We have 12 crystals of two elements and want one with a density of 5.23 g/cm³, give or take 0.30 g/cm³. Each candidate gets its own PBE+D4 calculation in VASP 6.6.1. For each candidate, the table lists the mean atomic mass, which is known beforehand.

| candidate | structure | mean atomic mass (u) |
|---|---|---|
| BiTe | R-3m | 168.29 |
| MnS | rock salt | 43.50 |
| CoO | rock salt | 37.47 |
| FeI2 | CdI2 type | 103.21 |
| MgO | rock salt | 20.15 |
| NbP | I4_1md | 61.94 |
| PbSe | CsCl type | 143.09 |
| SnO2 | Pa-3 | 50.24 |
| Li2O | antifluorite | 9.96 |
| TaN | NiAs type | 97.48 |
| RbCl | rock salt | 60.46 |
| BN | Fmm2 | 12.41 |

For crystals of two elements, earlier results link the two properties: where the mean atomic mass is higher, the density is mostly higher too. That pattern steers the search. First up is BN, yielding 2.31 g/cm³. Since the value lies below the target, we choose SnO2 for its higher mean atomic mass, 50.24 u. Its result is 7.37 g/cm³. A straight line through the last two results puts the target at a mean atomic mass of about 34.24 u. Of the remaining candidates, CoO comes nearest with 37.47 u, and it gives 6.65 g/cm³. That is too high, so we pick a crystal with a lower mean atomic mass: MgO, with 20.15 u. It gives 3.57 g/cm³. The search rule and the data collected over four runs agree on where to look: a mean atomic mass between 20.15 u and 37.47 u. The list of untried candidates, however, holds nothing in that interval, and the search ends there. Of all the crystals tested, CoO comes closest, with 6.65 g/cm³.